Candidates: 13 crystals that contain nitrogen. Target band gap: 5.378 eV, within 0.200 eV. Method: G0W0@PBE in ABINIT, one candidate at a time. The geometries are LDA-relaxed.

Each candidate's mean atomic mass is listed below. No calculation is needed for it.

| candidate | mean atomic mass (u) |
|---|---|
| Sc2InN3 (P-3m1) | 41.1 |
| Ga2InN3 (P3m1) | 49.4 |
| ScGa2N3 (P3m1) | 37.7 |
| LiZnN (half-Heusler) | 28.8 |
| GaInN2 (P3m1) | 53.1 |
| InAlN2 (P3m1) | 42.5 |
| ScInN2 (P3m1) | 46.9 |
| MgBe2N2 (P-3m1) | 14.1 |
| ScAlN2 (P-6m2) | 25.0 |
| ScAlN2 (P4/mmm) | 25.0 |
| ScInN2 (P4/mmm) | 46.9 |
| YInN2 (P3m1) | 57.9 |
| KLi2BN2 (I4/mmm) | 15.3 |

Among crystals that contain nitrogen, a higher mean atomic mass mostly goes with a smaller band gap. Earlier results show this. The choice of candidate follows it. The first candidate is InAlN2. Its band gap comes out at 1.863 eV. The result is too low. Next is MgBe2N2, with a lower mean atomic mass (14.1 u). It gives 5.757 eV. Fitting a straight line to the last two points gives a mean atomic mass of about 16.9 u. KLi2BN2, at 15.3 u, is the nearest match left. It yields 5.332 eV. This crystal fits the requirement. No further candidates are needed.